The density of TaNbAl6 (C2/m) is to be brought to 5.501 g/cm³, within 0.010 g/cm³, by choosing the biaxial strain in the (001) plane. The calculations use VASP with PBEsol. Calculations can be done at 0, +1.2, +2.4 and +3.6 % and at no other setting.

Starting at 0 %, the result is 5.789 g/cm³. It is known that stretching a crystal usually lowers its density. With the current value too high, the search continues at +2.4 %, which yields 5.593 g/cm³. The last two runs, joined by a straight line, point to about +3.5 %. At +3.6 %, the nearest setting available, the result is 5.498 g/cm³. This is within the tolerance, and the search ends.